This section searches 11 point defects in crystals that contain zinc for one whose substitution energy is −0.5 eV, within 0.1 eV. Each candidate is calculated in turn with r2SCAN+rVV10 in the unnamed plane-wave code.

Earlier calculations give the following change in volume per atom for each of the candidates.

```
candidate   crystal structure                      defect  change in volume (%)
ZnSe                 wurtzite  Ag-doped, cell of 36 atoms                   0.7
ZnAg2SiO4                  Pc  Hg-doped, cell of 32 atoms                   1.8
ZnCu2GeS4               I-42m  Cd-doped, cell of 40 atoms                   1.3
ZnAlNO                 Pmc2_1  As-doped, cell of 32 atoms                   5.0
ZnCd3SeS3                Pmm2  As-doped, cell of 32 atoms                   0.7
Zn2CdTe3                 P3m1  Au-doped, cell of 24 atoms                   0.1
Cu2ZnSnS4                 I-4  Ta-doped, cell of 32 atoms                  −0.7
Zn4SeS3                   R3m  Hg-doped, cell of 32 atoms                   1.8
TiZnO3                    R3c  Cd-doped, cell of 40 atoms                   1.5
ZnAg2GeTe4                I-4  Ga-doped, cell of 32 atoms                  −0.3
Mg2Zn5O7                  R3m  Al-doped, cell of 42 atoms                   0.1
```

For point defects in crystals that contain zinc, earlier results indicate that the change in volume per atom and the substitution energy tend to rise together: a larger change in volume per atom mostly means a higher substitution energy. The choice of candidates follows this.

The first candidate is Hg-doped ZnAg2SiO4, and its substitution energy comes out as 3.1 eV. This is too high, so a crystal with a smaller change in volume per atom is next: Ga-doped ZnAg2GeTe4, whose change in volume per atom is −0.3 %. It gives −0.6 eV. This matches the target of −0.5 eV, so the search stops with this crystal.